Here's a search through 8 crystals of space group Fm-3m that contain chlorine for a lattice parameter a of 10.6779 Å (tolerance 0.0400 Å). Each lattice parameter a is an LDA calculation in CP2K 2026.2, done one candidate at a time.

The mean atomic mass is already known for every candidate:

\begin{tabular}{lr}
\hline
candidate & mean atomic mass (u) \\
\hline
Rb2SnCl6 & 55.82 \\
Cs2ScTlCl6 & 72.79 \\
Cs2LaAgCl6 & 72.53 \\
Cs2SnCl6 & 66.36 \\
K2SnCl6 & 45.51 \\
Rb2AgSbCl6 & 61.33 \\
Cs2YAgCl6 & 67.53 \\
Rb2ScTlCl6 & 63.30 \\
\hline
\end{tabular}

For crystals of space group Fm-3m that contain chlorine, earlier results suggest that those with a higher mean atomic mass mostly have a larger lattice parameter a too. That helps narrow down which candidate to try. The first calculation is for Rb2AgSbCl6. It gives 10.3728 Å. That's too low, so next is a crystal with a higher mean atomic mass: Cs2YAgCl6, at 67.53 u. It gives 10.3909 Å. Since the result is below the target, I picked a crystal with a higher mean atomic mass, Cs2ScTlCl6 with 72.79 u, and got 10.7211 Å. Going by a straight line through the last two results, the target sits at roughly 72.10 u in mean atomic mass. Next is Cs2LaAgCl6 (72.53 u), the closest match left, at 10.6687 Å. This crystal fits 10.6779 Å, which means the search is over after four runs.